### How to screen films that contain calcium for a target surface energy

This search goes through 12 films that contain calcium to find one with a surface energy of 0.925 J/m², within 0.040 J/m². The surface energy is calculated with PET-OMat-S in UPET 0.3.1, one candidate at a time.

Here is the mean nearest-neighbour distance of every candidate, taken from earlier calculations:

\begin{tabular}{lrrr}
\hline
candidate & crystal structure & film & mean nearest-neighbour distance (Å) \\
\hline
CaAg(100) & Cmcm & 6.1 Å & 3.01 \\
SrCaN(110) & P2/m & 6.3 Å & 2.38 \\
Ba2Ca5(100) & C2/m & 6.6 Å & 3.88 \\
CaMnFeP2(100) & I-4m2 & 5.7 Å & 2.38 \\
CaMnBi2(100) & P4/nmm & 9.1 Å & 2.89 \\
CaCo2P2(100) & I4/mmm & 5.7 Å & 2.31 \\
CaAl2O4(010) & P2\_1/m & 7.5 Å & 1.95 \\
Ca2InN(001) & Cmcm & 5.0 Å & 2.49 \\
Ca2Bi(001) & I4/mmm & 8.5 Å & 3.43 \\
CaLiAs(10-10) & P-62m & 18.6 Å & 2.80 \\
SrCa5(100) & C2/m & 9.7 Å & 3.87 \\
CaSi2(10-11) & R-3m & 9.7 Å & 2.60 \\
\hline
\end{tabular}

Earlier results for films that contain calcium show that those with a larger mean nearest-neighbour distance mostly have a lower surface energy. We can use this to guide the choice.

To start, we calculate CaMnBi2(100) and obtain 0.385 J/m². Because the result is too low, we choose CaAl2O4(010), whose mean nearest-neighbour distance of 1.95 Å is smaller. Its result is 0.891 J/m². That value is close enough to the target of 0.925 J/m², and this crystal is the one the search was after. It took two runs.